This section looks for the biaxial strain in the (001) plane at which Sc3TaO7 (C222_1) has a volume per atom of 11.917 Å³. A deviation of 0.030 Å³ is allowed. The calculations use PBE in VASP 6.6.1. The set of possible settings is -2, -1, 0, +1 and +2 %, and no others can be run.

At 0 %, the first run gives 11.981 Å³.

So far the result is too high. Since stretching a crystal usually gives it more volume, the next setting should be −1 %. The run with −1 % gives 11.828 Å³. The settings −1 % and 0 % are neighbours. The target of 11.917 Å³ lies between their results. Neither result is within the tolerance. The closest one is 0 %, with 11.981 Å³. A straight line between the two results reaches the target at about −0.4 %.